Calculations with PBEsol in GPAW 26.7.0 were used to find the thickness of a film with (110) faces that brings the mean nearest-neighbour distance of Nb (bcc) to 2.663 Å within 0.007 Å. Within this data set, the setting takes the values 4.6, 9.3, 13.9 and 18.5 Å only.

The search starts at 18.5 Å, with a result of 2.793 Å. A value that is too high at the very end of the range leaves only the settings on one side to be tried, and the search accordingly moved to 9.3 Å, where the result was 2.744 Å. The last step went in the right direction but not far enough, so the next run was made further on, at 4.6 Å. It gives 2.663 Å. This value lies within the tolerance of the target, and the search stops here.